For ZnSnP2 (I-42d), the question is which strain along [001] under uniaxial stress brings the volume per atom to 22.626 Å³, within 0.020 Å³. Runs with PBE+D3(BJ) in SIESTA settle it. Calculations are available only at the following settings: -3, -1.5, 0, +1.5 and +3 %.

We begin at 0 % and obtain 22.859 Å³. The value so far is too high. Since stretching a crystal usually gives it more volume, the next setting lies on the side that corrects this, and it is −1.5 %. It gives 22.741 Å³. A straight line through the last two runs reaches the target at about −3.0 %. The nearest setting available is −3 %, which gives 22.627 Å³. With this result inside the tolerance, the search is complete. It took three runs.